### The band gap of MgSiN2 (P3m1) as a function of biaxial strain in the (0001) plane: locating a target value

At what biaxial strain in the (0001) plane does the band gap of MgSiN2 (P3m1) reach 1.36 eV, to within 0.01 eV? We answer this with LDA calculations in GPAW. Before these calculations, the structures were relaxed using PBE, which is not the method used for the values here. Since calculations could be done at 0, +0.5, +1 and +1.5 % only, the question must be answered among these values.

The search opens with a run at 0 %, which gives 1.41 eV. Too high at the outermost setting: the remaining candidates all lie on one side. Moving to +0.5 %, we obtain 1.36 eV. The result is therefore acceptable and no further runs are needed.